I wanted to find the strain along [001] under uniaxial stress at which NbCo4W (F-43m) has a density of 11.468 g/cm³, give or take 0.010 g/cm³, and used MACE-MPA-0 in MACE 0.3.16 to get there. The only settings I can do runs at are -3, -1.5, 0, +1.5 and +3 %.

My first run was at +1.5 %, which gives 11.416 g/cm³.

The result so far is too low, and stretching a crystal usually lowers its density. That points to −1.5 %, and the run there gave 11.520 g/cm³.

A linear estimate from the last two runs gives roughly 0.0 %, so the next run was at 0 %, the closest I can do, with 11.470 g/cm³.

That meets the target within the tolerance, after three runs.

To sum up, here is each run in the sequence I carried them out:

| strain (%) | density (g/cm³) |
|---|---|
| 1.5 | 11.416 |
| −1.5 | 11.520 |
| 0 | 11.470 |